We look for the shear strain between [11-20] and [1-100] at which MgTe (wurtzite) has a band gap of 2.34 eV, within 0.01 eV, and run PBEsol calculations in VASP 6.6.1 to find it. For this question, the data set offers runs at 0, +1.5, +3 and +4.5 % and nowhere else.

At +1.5 %, the first calculation yields 2.37 eV. The value lies above the target. A single run cannot tell the direction, so we try 0 % next and obtain 2.39 eV.

That step points the wrong way, so we try +4.5 %, on the other side, and obtain 2.30 eV. A linear estimate from the last two runs puts the target near +2.5 %. We run at +3 %, the closest setting available, and obtain 2.34 eV. With this result inside the tolerance, the search is complete.